A survey of crystals of two elements for a target maximum zone-centre phonon frequency without LO shift

There are 12 crystals of two elements to choose from, and the aim is a maximum zone-centre phonon frequency without LO shift of 161.00 cm⁻¹, within 8.00 cm⁻¹. Each candidate's maximum zone-centre phonon frequency without LO shift is computed separately at the PBEsol level in GPAW.

Previous calculations provide the mean nearest-neighbour distance for all of the candidates. These values are given below.

| candidate | mean nearest-neighbour distance (Å) |
|---|---|
| CdS (zinc blende) | 2.52 |
| Ba3Ge2 (P4_32_12) | 3.06 |
| CuSe (wurtzite) | 2.34 |
| NiPt2 (fluorite) | 2.46 |
| Si5Ge (P2/m) | 2.36 |
| MgCu2 (cubic Laves) | 2.60 |
| Ga2S3 (R-3c) | 2.40 |
| TaMo2 (I4/mmm) | 2.73 |
| CaSi (Cmcm) | 2.74 |
| MgPd (P4/mmm) | 2.73 |
| AlIn (CsCl type) | 3.03 |
| ScCu (CsCl type) | 2.78 |

The choice is guided by earlier results for crystals of two elements, in which the maximum zone-centre phonon frequency without LO shift is mostly lower where the mean nearest-neighbour distance is larger.

The calculation for CuSe, the first candidate, yields 234.32 cm⁻¹. The next candidate, CdS, has a larger mean nearest-neighbour distance, namely 2.52 Å, since the last result was too high. Its value is 234.87 cm⁻¹. Against expectation, CdS lies further from the target than before, which shows that the mean nearest-neighbour distance alone does not decide the outcome. We proceed with the search. As the result exceeds the target, the next candidate should have a larger mean nearest-neighbour distance. TaMo2, with 2.73 Å, yields 275.61 cm⁻¹. That TaMo2 moves the result away from the target indicates that the mean nearest-neighbour distance is only a partial guide. The search is continued. Being too high, the result points towards a larger mean nearest-neighbour distance. The choice falls on AlIn (3.03 Å), which gives 163.20 cm⁻¹. This is the crystal that was looked for, and no further candidates need be examined.